For PtSi (Pnma), the melting point depends on the pressure. Runs with r2SCAN in VASP 6.6.1 are used to find where it equals 1512.96 K, within 20.00 K. Melting was simulated with a machine-learned potential, and the result corrected to r2SCAN. The settings open to calculation are 0, 5, 10 and 20 GPa.

We begin at 0 GPa. The result is 1338.15 K.

With the first run at the edge of the range and its value too low, one side of the range is closed. The next run is at 5 GPa. Its value is 1523.88 K. This lies within the tolerance. The search ends here.